Calculations with PBE in Quantum ESPRESSO are used to determine the thickness of a film with (111) faces at which the density of states near the Fermi level of Pd (fcc) equals 2.188 states/eV per atom, within 0.002 states/eV per atom. The crystal structures had been relaxed with PBEsol before these calculations were made. Only a limited set of settings is available for the calculations, namely 6.7, 9, 11.2 and 13.4 Å.

At 13.4 Å, the calculation yields 2.174 states/eV per atom.

A result that is too low was obtained at the extreme setting used first. Hence only the settings on the remaining side need be considered. With 11.2 Å, the value 2.188 states/eV per atom is found. This value is accepted, as it lies within the tolerance of the target.